Using VASP with rSCAN, I went through 11 crystals that contain hydrogen one at a time to find one with a density of 5.8 g/cm³, within 0.1 g/cm³. The mean atomic mass is already known for each candidate:

```
candidate         mean atomic mass (u)
Ba2H3NO6 (P-62m)                 32.31
AlHO2 (Pnma)                     15.00
YbH2 (Pnma)                      58.36
GaHO2 (Pnma)                     25.68
LiHF2 (R-3m)                     11.49
BaSrH3NO6 (P-6)                  28.16
ZrH (P4_2/mmc)                   46.12
AgHF2 (R-3m)                     36.72
ScHO2 (Pnma)                     19.49
KH (rock salt)                   20.05
YHO2 (Pnma)                      30.48
```

The choice leans on earlier results for crystals that contain hydrogen, where a higher mean atomic mass has mostly meant a higher density.

YHO2 goes first and comes out at 4.2 g/cm³. Too low. Going to a higher mean atomic mass, I picked ZrH (46.12 u), which gives 5.9 g/cm³. This crystal fits the target of 5.8 g/cm³. The search ends here.